Finding the pressure that gives MoSi2 (I4/mmm) a chosen mean nearest-neighbour distance

At which pressure does the mean nearest-neighbour distance of MoSi2 (I4/mmm) reach 2.5709 Å, within 0.0010 Å? We answer this with r2SCAN calculations in VASP. Our calculations admit no settings other than 0, 2.5, 5 and 7.5 GPa.

A first calculation at 5 GPa returns 2.5741 Å.

So far the value is too high. Given that pressure usually brings the atoms closer together, the search turns to 7.5 GPa, where the calculation yields 2.5682 Å.

Both 5 GPa and 7.5 GPa, two adjacent settings, miss the tolerance, although their results enclose the target 2.5709 Å. The best available choice is 7.5 GPa, with 2.5682 Å. Linear interpolation between the two results gives about 6.4 GPa as the point where the target lies.